### Hunting through crystals that contain lead for a target volume per atom

Using r2SCAN+D3(BJ) in VASP, I searched 15 crystals that contain lead for a volume per atom of 11.7 Å³, within 1.0 Å³, one calculation at a time.

I started from the known mean atomic mass of each candidate:

| candidate | structure | mean atomic mass (u) |
|---|---|---|
| Si3PbC4 | Pmm2 | 42.44 |
| CsPbBr3 | cubic perovskite | 115.96 |
| PbSb | P4/mmm | 164.48 |
| HgPbTe2 | R3m | 165.75 |
| SnPbP2 | P3m1 | 96.96 |
| GePbBr6 | P312 | 94.91 |
| Ge2PbC3 | P3m1 | 64.75 |
| Si2PbC3 | P3m1 | 49.90 |
| Hg2SnPbO5 | P3m1 | 89.68 |
| Mg2Pb | antifluorite | 85.27 |
| SiPbAs2 | R3m | 96.28 |
| SiPbO3 | cubic perovskite | 56.66 |
| SrPbCl4 | P4/nmm | 72.77 |
| HgPbF6 | P4/mmm | 65.22 |
| CaPb3 | Cu3Au type | 165.42 |

For crystals that contain lead, earlier results show a clear tendency: a higher mean atomic mass mostly comes with a larger volume per atom. I let this guide the choice.

I began with HgPbF6 and got 20.8 Å³. That is too high, so next comes a crystal with a lower mean atomic mass: Si2PbC3, with 49.90 u. It gives 12.8 Å³. Drawing a straight line through the last two results, I expect the target near a mean atomic mass of 47.79 u. The closest candidate left is Si3PbC4, at 42.44 u, which gives 11.8 Å³. So this is the crystal the search was meant to find.